At which strain along a shortest lattice vector under uniaxial stress does the band gap of Sn2SeS3 (single layer) come to 2.008 eV, within 0.010 eV? This was determined from GLLB-SC calculations performed in GPAW. The geometries were taken from earlier relaxations performed with r2SCAN. Runs are available at 0, +1.5, +3 and +6 % and at no other settings.

An initial calculation at 0 % returned 1.843 eV.
An extreme setting was used for the first run, and its value fell short of the target. The remaining candidates therefore all lay to one side of it. Moving to +3 % gave 2.002 eV.
With this value inside the tolerance, the search was concluded.